Calculations with PBEsol, run in GPAW 26.7.0, can tell us at which pressure the change in volume per atom of RhRu (C2) comes to -1.15 %, within a tolerance of 0.20 %. The calculations can only be carried out at a fixed set of settings, namely 4, 8, 12 and 16 GPa.

A first calculation at 12 GPa yields -3.39 %.

That is too low, and a single run does not show which way to move, so a second run is made at 16 GPa. It gives -4.38 %.

A linear estimate from the last two runs puts the target near 2.9 GPa. The nearest setting we can use is 4 GPa, and it yields -1.21 %.

This result is within the tolerance, which brings the search to an end.